The question is at which pressure the lattice parameter c of Cu2ZnSnSe4 (I-4) reaches 11.5116 Å, within 0.0060 Å. It is answered by PBE calculations in CP2K 2026.2. No settings other than 0, 0.5, 1 and 2 GPa are accessible for the runs.

The first run is made at 0 GPa, and 11.5785 Å is obtained.

It is known that pressure usually shortens the lattice parameters. With the current value too high, the search was therefore moved to 0.5 GPa, which gave 11.5449 Å.

The last two runs are joined by a straight line, which meets the target at about 1.00 GPa. The nearest setting, 1 GPa, gives 11.5120 Å.

This result is accepted, as it falls within the tolerance of the target. The search required three runs.